Which strain along [0001] under uniaxial stress gives ScN (P6_3/mmc) the volume per atom we want

Take ScN (P6_3/mmc). Which strain along [0001] under uniaxial stress gives it a volume per atom of 12.99 Å³, to within 0.01 Å³? We'll find out by running PBEsol in Quantum ESPRESSO. Runs are possible at -3, -2, -1 and 0 %. That's the full list.

Start with -1 %. It comes out at 13.06 Å³.

Right now we are too high. Here is the physics: stretching a crystal usually gives it more volume. That points to -2 %. The result is 12.99 Å³. That is inside the tolerance. We end the search after two runs.